The maximum zone-centre phonon frequency without LO shift across crystals of space group R-3m: finding a match

Our goal is a crystal with a maximum zone-centre phonon frequency without LO shift of 504 cm⁻¹, within 20 cm⁻¹, among 10 crystals of space group R-3m. With PET-OMAD-S in UPET, we calculate one candidate at a time until we find one. From earlier calculations we know the mean nearest-neighbour distance of each candidate, and these values are collected in the table that follows.

| candidate | mean nearest-neighbour distance (Å) |
|---|---|
| Pb8TeSeS6 | 2.98 |
| HfTiB2 | 2.29 |
| Sr2CdHg4Sn | 3.14 |
| Zr5C2N3 | 2.29 |
| Sr2InTlCd4 | 3.20 |
| Rb4HgP2 | 2.97 |
| Si3Sn | 2.53 |
| K5Br2Cl3 | 3.16 |
| Sc4AlN5 | 2.18 |
| Mg3ZnSi2O8 | 1.78 |

Earlier results for crystals of space group R-3m show that those with a larger mean nearest-neighbour distance mostly have a lower maximum zone-centre phonon frequency without LO shift, and we use this to guide the choice of candidates.

As a first candidate we take Sr2CdHg4Sn, which gives 125 cm⁻¹.

Because the value is below the target, we look for a smaller mean nearest-neighbour distance and take HfTiB2 (2.29 Å). Its result is 525 cm⁻¹.

Because the value is above the target, we look for a larger mean nearest-neighbour distance and take Si3Sn (2.53 Å). Its result is 505 cm⁻¹.

This matches the target of 504 cm⁻¹, so the search stops after three runs.